Tuning the density of states near the Fermi level of ThFe2 (cubic Laves) by pressure

At which pressure does the density of states near the Fermi level of ThFe2 (cubic Laves) come to 1.57 states/eV per atom, within 0.01 states/eV per atom? Calculations with LDA, run in VASP 6.6.1, are used to settle this. These calculations start from structures relaxed in a preceding step with r2SCAN. The available settings are 0, 3, 6, 9 and 12 GPa, and runs at any other setting are not possible.

A first calculation at 0 GPa yields 1.41 states/eV per atom. With the starting setting at the edge of what is available and its result below the target, the search can only proceed in one direction. It moves to 6 GPa, where the calculation returns 1.52 states/eV per atom. Following a straight line through the previous two runs, the target should lie near 8.7 GPa. The nearest setting that can be used is 9 GPa, and it yields 1.57 states/eV per atom. The value is close enough to the target, and the workflow ends the search at this point.